# Effect of share of Si replaced by Ge on the density of ZrHfCo4Si4 (Cmmm)

Goal: find the share of Si replaced by Ge at which ZrHfCo4Si4 (Cmmm) has a density of 9.06 g/cm³, within 0.08 g/cm³. We use PBEsol calculations in Quantum ESPRESSO. Values are available at 0, 25, 50, 75 and 100 %. Other settings have no entries.

The search begins at 50 %, with a result of 8.68 g/cm³. This is too low. One run does not show which way to go, so a second run is made at 0 %. It gives 7.88 g/cm³. A linear estimate places the target at about 74 %. So the next run is at 75 %, which gives 9.05 g/cm³. This meets the target of 9.06 g/cm³. The setting is 75 %, with 9.05 g/cm³. The search took three runs.